We search for the biaxial strain in the (0001) plane at which the density of TiCd2SnO6 (R3) reaches 6.516 g/cm³ within 0.009 g/cm³, using r2SCAN calculations in VASP. The available settings are limited to -1, 0, +1 and +2 %.

We start at 0 % and obtain 6.458 g/cm³. So far the result is too low. From physics, stretching a crystal usually lowers its density. This points to −1 %, and the run gives 6.518 g/cm³.

This value is within the tolerance, which ends the search. An interpolation between the runs places exactly 6.516 g/cm³ at about −0.97 %.